# A target shear modulus among crystals of space group R-3m

Using PET-MAD-S 1.6 in UPET, we calculate the shear modulus of 8 crystals of space group R-3m one at a time until one comes to 25.26 GPa, within 1.00 GPa.

Before starting, we gather the mean nearest-neighbour distances of the candidates from earlier calculations, as shown in the table below.

| candidate | mean nearest-neighbour distance (Å) |
|---|---|
| CdPbS2 | 2.806 |
| HfNbV4 | 2.667 |
| Pb2BrN | 2.768 |
| Na6ZnGa2 | 2.882 |
| Ca3MgC4N8 | 1.513 |
| Ca4GaSb | 3.115 |
| Li | 3.093 |
| WMo | 2.708 |

Within crystals of space group R-3m, earlier results show the mean nearest-neighbour distances and shear moduli mostly moving in opposite directions, with a larger mean nearest-neighbour distance usually meaning a lower shear modulus. This is what guides our choice.

For the first candidate, Li, the calculation gives 6.39 GPa.

To bring the result up, we choose HfNbV4, whose mean nearest-neighbour distance is smaller at 2.667 Å. The calculation gives 48.70 GPa.

A linear estimate from the last two results places the target near a mean nearest-neighbour distance of 2.903 Å. The closest remaining candidate is Na6ZnGa2, at 2.882 Å, which gives 8.69 GPa.

Going by a linear estimate through the last two results, the target lies at a mean nearest-neighbour distance near 2.793 Å. Among the remaining crystals, CdPbS2 is closest with 2.806 Å, and it gives 25.35 GPa.

The value agrees with the target within the tolerance, and the search is complete after four runs.